Here is our question. At which biaxial strain in its plane does the film height of ZrBrN (single layer) reach 5.88 Å, within 0.01 Å? We answer it with SevenNet-l3i5+D3(BJ) calculations in SevenNet 0.13.0. Keep in mind that only a few settings are available. They are -2, -1, 0, +1 and +2 %.

Our starting point is -1 %. There the calculation gives 6.03 Å.

The result is above the target. We do not yet know the direction to move. We try +1 % and get 5.93 Å.

Draw a straight line through the last two runs. It reaches the target at about +2.0 %. The nearest available setting is +2 %, which gives 5.87 Å.

The result is close enough to the target of 5.88 Å. We can stop the search now.

For reference, the following table collects all the runs in the order we made them.

```
strain (%)  height (Å)
-1                6.03
1                 5.93
2                 5.87
```